LaIrSi3 (I4mm): setting the maximum zone-centre phonon frequency without LO shift by changing the biaxial strain in the (001) plane

This search looks for the biaxial strain in the (001) plane at which the maximum zone-centre phonon frequency without LO shift of LaIrSi3 (I4mm) comes to 392.5 cm⁻¹, within 0.6 cm⁻¹. Each run uses r2SCAN in VASP 6.6.1. Only the values -3, -2, -1 and 0 % can be sampled in the calculations.

A first run at 0 % yields 380.9 cm⁻¹.

Run one used the outermost setting, and the value came out too low. The remaining settings are all on one side. The search moved to −2 %. This run gave 387.6 cm⁻¹.

A linear estimate from the last two runs puts the target near −3.5 %. The closest setting is −3 %. It gives 392.6 cm⁻¹.

This meets the target of 392.5 cm⁻¹ within the tolerance. The search ends.